Among 9 crystals that contain titanium, which one has a Debye temperature of 531.2 K to within 20.0 K? I find out by calculating candidates one by one with optB88-vdW, in VASP. I list the candidates with their mean atomic mass, which is known in advance.

```
candidate,structure,mean atomic mass (u)
TiAl,P4/mmm,37.4
TiNi3,Cu3Au type,56.0
CaTiO3,cubic perovskite,27.2
TiTaW2,Heusler,149.1
TiPtSi,half-Heusler,90.3
TiN,rock salt,30.9
SrTiO3,cubic perovskite,36.7
Li2TiAl,Heusler,22.2
SrCaTi2O6,Fm-3m,31.9
```

The choice is guided by a trend seen earlier for crystals that contain titanium. Where the mean atomic mass is higher, the Debye temperature is mostly lower.

Beginning with TiPtSi, I get 354.4 K. The value falls short of the target. Next comes TiNi3, with a lower mean atomic mass of 56.0 u, and it gives 491.8 K. From the last two results, a straight line points to a mean atomic mass of about 46.2 u. I take TiAl, whose mean atomic mass of 37.4 u is the closest remaining, and get 544.7 K. The search is complete after three runs, since this is the crystal sought.